The aim is to find, among 16 crystals of space group Amm2, a crystal with a longitudinal speed of sound of 5.595 km/s, allowing 0.100 km/s. Calculations with SevenNet-l3i5 in SevenNet 0.13.0 are done for one candidate after another. As a starting point, the following table gives the volume per atom of each candidate, taken from earlier calculations.

| candidate | volume per atom (Å³) |
|---|---|
| Co3Cu3Sn2 | 13.6 |
| Mg14SiAs | 21.9 |
| Cr3Rh5 | 13.4 |
| CaZn3O4 | 14.3 |
| TaAlPb2O6 | 12.6 |
| Mn3Ni3Sn2 | 13.7 |
| Zr2HfNbO8 | 11.5 |
| Ta7WCN5 | 12.0 |
| AlIn3As3P | 27.3 |
| Ti2SO3 | 12.5 |
| Hf3NbO8 | 11.3 |
| Ca2Ir2S5O | 18.4 |
| MnCoB2 | 7.9 |
| CsHf2AlS5O | 23.8 |
| Ba2Fe4Se3S3 | 21.5 |
| HfTiPb2O6 | 13.9 |

Earlier results give a useful pointer here: among crystals of space group Amm2, those with a larger volume per atom tend, in most cases, to have a lower longitudinal speed of sound.

The first candidate is CaZn3O4, and its longitudinal speed of sound comes out as 5.436 km/s.

As the value is too low, the next candidate should have a smaller volume per atom. For Co3Cu3Sn2, with 13.6 Å³, the calculation gives 4.332 km/s.

For Co3Cu3Sn2, the value moved the wrong way despite its volume per atom, which shows that other factors play a part. The search goes on. Since the value is too low, we move to a crystal with a smaller volume per atom, namely MnCoB2 at 7.9 Å³. Its result is 7.940 km/s.

Drawing a straight line through the two most recent results, the target corresponds to a volume per atom of roughly 11.6 Å³. Of the candidates left, Zr2HfNbO8 (11.5 Å³) is nearest, and its result is 5.498 km/s.

The search thus ends with this crystal, which matches the target of 5.595 km/s within the tolerance. In total it took four runs.